**SrTiO3 (I4/mcm): adjusting strain along [100] under uniaxial stress to reach a required minimum direct gap**

The task is to find the strain along [100] under uniaxial stress at which SrTiO3 (I4/mcm) has a minimum direct gap of 1.79 eV, to within 0.01 eV. Calculations with LDA, run in Quantum ESPRESSO, are used for this. The crystal structures were relaxed beforehand with r2SCAN. Calculations are available only at the following settings: -1, 0, +1 and +2 %.

We begin at 0 %, which yields 1.87 eV. This is too high. One run does not show which direction to take, so a second run is made at +1 %, giving 1.81 eV. The change was in the right direction but too small. Going on to +2 % gives 1.75 eV. Results for the neighbouring settings +1 % and +2 % enclose the target of 1.79 eV, but no available setting lies within the tolerance. The best result is that of +1 %: 1.81 eV. A linear estimate places the target at about +1.3 %.